Which of 14 crystals that contain aluminium has a formation energy of -0.3830 eV/atom, within 0.0300 eV/atom? The formation energy is calculated for one candidate at a time with PET-OMat-S in UPET. Earlier calculations provide the mean nearest-neighbour distance for every candidate, as shown below.

| candidate | structure | mean nearest-neighbour distance (Å) |
|---|---|---|
| AlInBSb3 | Cc | 2.47 |
| Al3As2P | P3m1 | 2.43 |
| YAl2GaN4 | P-42m | 1.99 |
| Al2Ni2CuPt | P4mm | 2.50 |
| AlAgSeS | Cc | 2.38 |
| CrAl8Mo | C2/m | 2.66 |
| AlMo3 | Immm | 2.67 |
| AlNi6Au | P4/mmm | 2.52 |
| Al4Ga2Sb3As3 | Pm | 2.55 |
| Al4Ga2Sb3AsP2 | Pm | 2.50 |
| NbAlRhW | P4mm | 2.70 |
| Al3Co2 | C2/m | 2.41 |
| Ti4AlSiC2 | P-6m2 | 2.28 |
| AlIn2SbAs2 | Cm | 2.59 |

Among crystals that contain aluminium, a larger mean nearest-neighbour distance has mostly gone with a higher formation energy in earlier results. The choice of candidates follows this rule.

Calculation begins with AlNi6Au, whose formation energy is -0.1659 eV/atom. To lower the result, Al3Co2, with a smaller mean nearest-neighbour distance of 2.41 Å, is calculated next: -0.3688 eV/atom. It is thus the crystal sought, found after two runs.